Which of 11 crystals of space group P6/mmm that contain iridium has a volume per atom of 18.0 Å³ within 0.2 Å³? To answer this, candidates were calculated one after another using PBE as implemented in VASP.

Known values of mean atomic mass for the candidates are collected in the table below.

| candidate | mean atomic mass (u) |
|---|---|
| LuYIr6B4 | 121.70 |
| BaZrIr6Si4 | 124.52 |
| LaIr3SiGe | 136.05 |
| LaIr5 | 183.34 |
| LaIr3Si2 | 128.62 |
| YCrIr3B | 121.40 |
| ZrIr3B2 | 114.92 |
| CaZrIr6Si4 | 116.41 |
| LaLuIr6B4 | 125.87 |
| LuYIr6C4 | 122.10 |
| MgZrIr6Si4 | 115.10 |

For crystals of space group P6/mmm that contain iridium, earlier calculations indicate that the volume per atom is mostly larger where the mean atomic mass is higher. This relation informed the order in which candidates were examined. For MgZrIr6Si4, taken first, the result is 16.0 Å³. Since the result is too low, a candidate with a higher mean atomic mass was selected, namely LaIr3Si2 (128.62 u), which gives 17.1 Å³. A linear estimate from the two most recent results places the target near a mean atomic mass of 139.68 u. The nearest remaining candidate is LaIr3SiGe, with 136.05 u, which yields 17.6 Å³. This is too low, so a crystal with a higher mean atomic mass was chosen next: LaIr5, with a mean atomic mass of 183.34 u. It gives 18.1 Å³. This crystal meets the requirement, and no further candidates were examined.